Looking among crystals of two elements for one with the wanted cohesive energy

Among 9 crystals of two elements, I looked for one with a cohesive energy of 1.43 eV/atom to within 0.07 eV/atom. The calculations were done with Hartree-Fock in VASP 6.6.1, one candidate at a time. The crystal structures were relaxed beforehand with a different method, AFQMC. The table below gives the known mean atomic mass of each candidate.

```
candidate    structure  mean atomic mass (u)
PbF2          fluorite                 81.73
SnC        zinc blende                 65.36
SrF2          fluorite                 41.87
AlAs       zinc blende                 50.95
MgSe         rock salt                 51.64
SiGe       zinc blende                 50.36
SiC        zinc blende                 20.05
GeC        zinc blende                 42.32
GaSb       zinc blende                 95.74
```

In earlier results for crystals of two elements, the ones with a higher mean atomic mass were mostly the ones whose cohesive energy was lower, and that guided the order of the search.

I started with SiC, which gave 4.48 eV/atom. The result lies above the target. The next candidate was PbF2, with a higher mean atomic mass of 81.73 u, and it gave 2.50 eV/atom. Too high, so the search moved to a higher mean atomic mass. The next candidate, GaSb with 95.74 u, gave 1.40 eV/atom. That matches the target of 1.43 eV/atom within the tolerance, so this is the crystal I was looking for. It took three runs to find it.